We have 16 films that contain arsenic and want one with an ionisation energy of 5.61 eV, give or take 0.10 eV. The ionisation energy is calculated with PBEsol, using VASP 6.6.1, for one crystal at a time. The structures used here had already been relaxed with another method, PBE. Before starting, it helps to look at what is already known. The band gap of each candidate has been calculated before and is given below.

```
candidate          crystal structure    film  band gap (eV)
Mg2As2O7(110)                   C2/m  15.5 Å          3.180
GaAs(110)                zinc blende  18.3 Å          0.576
Li3As(11-20)                  P6/mmm   6.8 Å          0.634
BAs(110)                 zinc blende  20.4 Å          0.235
Ga3AlAs4(010)                     Cm   8.1 Å          1.375
AlInAsP(11-20)                   R3m   8.2 Å          1.308
InAs(110)                zinc blende   8.8 Å          0.758
Na3AsS4(001)                 P-42_1c   7.2 Å          2.149
AlGa2SbAs2(100)                I-4m2   8.4 Å          0.753
In2BAs3(11-20)                  P3m1   8.1 Å          0.578
LaAsO3(001)                   P2_1/m   6.1 Å          3.110
Al2AsP(010)                       Cm   7.9 Å          1.211
AlInSbAs(11-20)                 P3m1  19.7 Å          0.356
GaIn2Sb2As(11-20)               P3m1   9.0 Å          0.729
Al3AsP2(100)                   I-4m2   5.9 Å          0.339
Cd2As2O7(110)                   C2/m  11.1 Å          1.745
```

The search is guided by a trend seen in earlier results for films that contain arsenic, where a larger band gap mostly goes with a higher ionisation energy. The first candidate is GaIn2Sb2As(11-20), and its ionisation energy comes out as 4.73 eV. That is too low, so we turn to a crystal with a larger band gap: Cd2As2O7(110), with 1.745 eV. It gives 7.33 eV. A linear estimate from the last two results points to a band gap near 1.073 eV. The closest remaining candidate is Al2AsP(010) (1.211 eV), which gives 5.57 eV. So this crystal fits the target within the tolerance, and we stop here.